Screening crystals that contain antimony for a target mean nearest-neighbour distance

Which of 13 crystals that contain antimony has a mean nearest-neighbour distance of 2.510 Å, within 0.030 Å? The mean nearest-neighbour distance is calculated with MACE-MPA-0 in MACE, one candidate at a time. The mean atomic mass of each candidate is already known:

| candidate | structure | mean atomic mass (u) |
|---|---|---|
| NiSb | rock salt | 90.2 |
| NiAg11Sn3Sb | Pm | 107.7 |
| GaCoAgSb | Pmn2_1 | 89.6 |
| Ga6In2SbAsP6 | P1 | 64.4 |
| Bi6Sb2AsPCl2O8 | P1 | 90.1 |
| NbIn2SbO8 | Cm | 47.7 |
| GaIn3SbP3 | Amm2 | 78.6 |
| In3Au3Sb2 | Pmm2 | 147.4 |
| BaSrSb2O6 | Cm | 56.4 |
| Ba2ScSbO6 | Fm-3m | 53.7 |
| B7Sb3P4 | R3m | 40.3 |
| Mg3Sb2 | P-3m1 | 63.3 |
| Al2GaIn3Sb3As3 | Pm | 88.2 |

Among crystals that contain antimony, a higher mean atomic mass has mostly gone with a larger mean nearest-neighbour distance in earlier results, and the search uses this. First run: NiSb, giving 2.643 Å. Too high, so next comes a crystal with a lower mean atomic mass: GaIn3SbP3, at 78.6 u. It gives 2.522 Å. This crystal matches the target value 2.510 Å, so the search stops after two runs.